# Finding the strain along [11-20] under uniaxial stress that gives Ru (hcp) a chosen Fermi velocity

The aim here is a Fermi velocity of 6.74 ×10⁵ m/s for Ru (hcp), to within 0.01 ×10⁵ m/s, by adjusting the strain along [11-20] under uniaxial stress. Each trial is a calculation with LDA in GPAW 26.7.0. Only the following settings can be computed: -1.5, -0.75, 0, +0.75 and +1.5 %.

Starting at 0 %, the calculation returns 6.76 ×10⁵ m/s. The value is above the target, but from one run we cannot yet tell which way the setting should change. A second run at +0.75 % gives 6.73 ×10⁵ m/s. The value now falls within the accepted range around the target, so the search is complete after two runs.